I looked for the strain along [0001] under uniaxial stress at which the transverse strain of SiC (wurtzite) reaches 0.085 %, within 0.008 %, by calculating it with PBE in VASP 6.6.1. Only -1, -0.5, +0.5 and +1 % can be used as settings.

At +0.5 %, the first calculation yields −0.040 %. The value so far is too low. Since a crystal that is stretched in one direction usually shrinks across it, I moved to −1 %, which gave 0.087 %. This falls within the tolerance, which ends the search after two runs. Interpolated between the calculated points, the setting for exactly 0.085 % is roughly −0.976 %.